# Finding a crystal with a given longitudinal speed of sound among crystals of space group Cmmm

Here the question is which of 12 crystals of space group Cmmm reaches a longitudinal speed of sound of 5.374 km/s within 0.100 km/s, answered by calculating one candidate at a time with PET-OMAD-S in UPET 0.3.1.

Listed below is the mean nearest-neighbour distance for each candidate, as known from earlier calculations.

```
candidate   mean nearest-neighbour distance (Å)
Hf3NbN4                                   2.223
WMoSi2Ge2                                 2.626
TiNbSi2                                   2.562
YVAl6                                     2.735
Y2ScAlN4                                  2.222
SrCaCu4Si4                                2.531
Al4RuOs                                   2.590
NbWMo2                                    2.714
Mg2Cd2SeS3                                2.667
VWSi4                                     2.559
ZrGeO4                                    1.939
NbMo                                      2.756
```

The choice of candidates was guided by earlier results for crystals of space group Cmmm, in which those with a larger mean nearest-neighbour distance mostly show a lower longitudinal speed of sound. The search opens with Hf3NbN4, whose longitudinal speed of sound comes out at 6.001 km/s. As the value is above the target, SrCaCu4Si4 is chosen next for its larger mean nearest-neighbour distance of 2.531 Å, and it gives 5.771 km/s. Too high. A crystal with a larger mean nearest-neighbour distance is chosen, WMoSi2Ge2 (2.626 Å), and gives 6.441 km/s. The result for WMoSi2Ge2 moved away from the target, contrary to the rule of thumb, so the mean nearest-neighbour distance is evidently not all that counts. As the value is above the target, NbMo is chosen next for its larger mean nearest-neighbour distance of 2.756 Å, and it gives 5.404 km/s. This matches 5.374 km/s within the tolerance, and the search ends with this crystal.